Which of the crystals that contain magnesium has the wanted band gap?

Task: which of 15 crystals that contain magnesium has a band gap of 0.90 eV, within 0.06 eV? We calculate the band gap with PBE in VASP 6.6.1, one candidate at a time.

Earlier calculations provide one more number per candidate, the mean nearest-neighbour distance. See the table.

```
candidate,mean nearest-neighbour distance (Å)
MgTe (NiAs type),2.987
Mg2Zn5CdTe8 (R3m),2.709
MgCd4Se5 (R3m),2.657
Mg4SiGe3 (Amm2),2.779
Mg2CdN2 (P-3m1),2.201
Mg2Cd3Hg3Te8 (P222),2.841
Mg2ZnCdTe4 (R3m),2.773
LiMgAuPd (F-43m),2.765
Mg6HgS7 (R-3m),2.629
YMgInAu (F-43m),3.077
MgGePN (P3m1),2.046
Mg2Ge (antifluorite),2.777
MgZn2CdSe2S2 (P-42m),2.459
MgF2 (Pa-3),2.042
Mg2Zn2TeSeS2 (Pm),2.469
```

Among crystals that contain magnesium, the band gap is mostly smaller where the mean nearest-neighbour distance is larger. This is known from earlier results. We choose candidates with it in mind.

First we calculate Mg2Cd3Hg3Te8. Its band gap is 0.39 eV.

The result is too low. Next comes a crystal with a smaller mean nearest-neighbour distance. We take LiMgAuPd (2.765 Å) and get 0.00 eV.

LiMgAuPd gives a result further from the target. This contradicts the rule of thumb. Other things besides the mean nearest-neighbour distance matter. We keep searching. Since the value is too low, a crystal with a smaller mean nearest-neighbour distance is chosen next. This is Mg6HgS7, with 2.629 Å, and it gives 0.89 eV.

Mg6HgS7 meets the target with 0.89 eV. We needed three runs in total.